## Determination of the pressure that gave WC3O8 (C2) the wanted lattice parameter b

The task was to find the pressure at which the lattice parameter b of WC3O8 (C2) reached 6.0603 Å, within 0.0090 Å. This was determined with MACE-MPA-0 calculations in MACE. Runs were restricted to 0, 4, 8 and 16 GPa.

The starting point was 0 GPa. The result was 6.1198 Å. Because pressure usually shortens the lattice parameters, and because the value so far was too high, the search continued with 8 GPa. This run gave 6.0172 Å. A straight-line estimate through the last two results gave roughly 4.6 GPa. Rounded to the nearest available setting, 4 GPa, this yielded 6.0640 Å. That value lay within the tolerance, and the search was closed.

All runs from the steps above were collected in the table below, earliest first.

```json
[
  {"pressure (GPa)": 0, "b (Å)": 6.1198},
  {"pressure (GPa)": 8, "b (Å)": 6.0172},
  {"pressure (GPa)": 4, "b (Å)": 6.0640}
]
```